# Screening crystals that contain phosphorus for a given transverse speed of sound

Among 13 crystals that contain phosphorus, we look for one with a transverse speed of sound of 4.993 km/s, within 0.100 km/s. Each candidate is calculated in turn with PBEsol in VASP. Previous calculations supply the following values of volume per atom:

```
candidate           volume per atom (Å³)
LiPF6 (R-3)                        11.05
Ca3BPO3 (P6_3/mmc)                 16.14
InPS4 (I-4)                        23.83
PdP2 (Pa-3)                        15.39
AlGa3P4 (R3m)                      20.18
SnP (I4mm)                         21.63
K2TaPO6 (Fm-3m)                    10.49
Ba3SrLi4P4 (C2/m)                  23.90
TaWMoP3 (P3m1)                     14.62
Cd2SiGeP4 (I-4)                    21.55
Al4PN3 (P-43m)                     12.62
Ga2AsP (P3m1)                      21.33
MgZr2P3Cl (P4/mmm)                 20.01
```

For crystals that contain phosphorus, previous calculations show a trend: as the volume per atom rises, the transverse speed of sound mostly falls. A larger volume per atom therefore suggests a lower transverse speed of sound.

1. First comes LiPF6, whose transverse speed of sound is 2.588 km/s.
2. Too low. The next candidate should have a smaller volume per atom, so we take K2TaPO6 (10.49 Å³). Its result is 5.049 km/s.

That settles the search: this crystal is the one wanted.